## Sheets that contain sulfur: selection of a candidate by minimum direct gap

Among 10 sheets that contain sulfur, one with a minimum direct gap within 0.030 eV of 1.450 eV is sought. Calculations are performed with optB88-vdW in SIESTA for a single candidate at a time.

Earlier calculations provide the mean nearest-neighbour distance for every candidate, as given in the following table.

| candidate | form | mean nearest-neighbour distance (Å) |
|---|---|---|
| NbS2Cl2 | single layer | 2.3622 |
| MoTeS | single layer | 2.5583 |
| Pt2SnS6 | 2 layers | 2.4535 |
| AlS | single layer | 2.3515 |
| SnSeS | single layer | 2.6867 |
| GaS | parallel, S over Ga | 2.3822 |
| ZrSeS | single layer | 2.6215 |
| HfS2 | single layer | 2.5567 |
| ZrHfS4 | single layer | 2.5580 |
| InS | single layer | 2.5781 |

Among sheets that contain sulfur, a larger mean nearest-neighbour distance has in earlier results mostly gone with a smaller minimum direct gap, and the selection is guided accordingly.

GaS is calculated first. Its minimum direct gap is 1.874 eV. This is too high, so a crystal with a larger mean nearest-neighbour distance is taken next. The choice is Pt2SnS6, with a mean nearest-neighbour distance of 2.4535 Å, and it gives 1.450 eV. Accordingly, this is the crystal sought, and the search is concluded.